Target for NbAu2 (P6/mmm): lattice parameter a of 4.5627 Å, tolerance 0.0040 Å. The setting varied is pressure. Calculations use PET-OMAD-S in UPET. The grid of settings is fixed at 0, 4, 8 and 12 GPa, so every run has to use one of these.

First run at 0 GPa gives 4.6178 Å. As pressure usually shortens the lattice parameters, a value that is too high calls for a step toward 4 GPa. That run gives 4.5884 Å. A straight line through the last two runs reaches the target near 7.5 GPa. Nearest available setting 8 GPa gives 4.5616 Å. That meets the target of 4.5627 Å within tolerance. Search closed after three runs.

Runs so far, in the order they were carried out:

| pressure (GPa) | a (Å) |
|---|---|
| 0 | 4.6178 |
| 4 | 4.5884 |
| 8 | 4.5616 |